Using PBEsol in VASP, we look for the pressure that brings the density of SiGe2 (Imm2) to 4.80 g/cm³, allowing a tolerance of 0.02 g/cm³. No settings other than 0, 2, 4 and 8 GPa were considered in the runs.

Starting at 2 GPa, the result is 4.52 g/cm³. The current value is too low, and the physics offers a clear guide here: pressure raises the density. Following this, the search turns to 4 GPa, where the value is 4.63 g/cm³.

A straight line through the last two runs reaches the target at about 7.1 GPa. The nearest available setting is 8 GPa, which gives 4.81 g/cm³. This meets the target of 4.80 g/cm³ within the tolerance, which concludes the search after three runs.